Determination of the strain along [010] under uniaxial stress that yields a prescribed uniaxial stress in Pt3Ge2 (Cmcm)

Calculations with SevenNet-0 in SevenNet are used to find the strain along [010] under uniaxial stress for which Pt3Ge2 (Cmcm) attains a uniaxial stress of -1.39 GPa, to within 0.20 GPa. The settings considered here are restricted to -2.4, -1.2, +1.2 and +2.4 %.

Starting at +2.4 %, the calculation gives 2.36 GPa. It is known that more stretching needs more tensile stress. With the current value too high, the calculation was therefore repeated at +1.2 %, which yielded 1.21 GPa. From a straight line through the two most recent results, the target is expected at about -1.5 %. The run is made at -1.2 %, the nearest available setting, and gives -1.26 GPa. With this value, the target of -1.39 GPa is met within the tolerance, so the search was ended after three runs.